**Finding a crystal with the wanted elastic constant C11 among crystals that contain carbon**

This page follows a search among 8 crystals that contain carbon for an elastic constant C11 of 223.98 GPa, within 20.00 GPa. Each candidate gets its own LDA calculation in VASP.

The following table gives the formation energy of the candidates, taken from earlier calculations.

```
candidate	formation energy (eV/atom)
TaC (rock salt)	-0.6611
TiSiC2 (P-4m2)	-0.0977
NaMoC3 (cubic perovskite)	1.5968
GePb2C (P-4m2)	1.0638
Si2GeC (P-4m2)	0.2950
TiC (zinc blende)	-0.1239
WC (WC type)	-0.2379
TaMoC2 (P-6m2)	-0.2384
```

The choice of candidates follows earlier results for crystals that contain carbon, in which those with a higher formation energy mostly show a lower elastic constant C11.

The first candidate is WC, and its elastic constant C11 comes out as 754.34 GPa. This is too high, so we move to a crystal with a higher formation energy: GePb2C, with 1.0638 eV/atom. It gives 59.81 GPa. The value falls short, and Si2GeC (formation energy 0.2950 eV/atom, which is lower) comes next, giving 135.37 GPa. Since the value is too low, we try TiSiC2, which has a lower formation energy (-0.0977 eV/atom). It gives 378.39 GPa. We close the search with four runs done and no hit. The wanted crystal should have a formation energy between -0.0977 eV/atom and 0.2950 eV/atom, according to the results and the search rule, but the list of untried candidates holds none in that range. The closest value belongs to Si2GeC, at 135.37 GPa.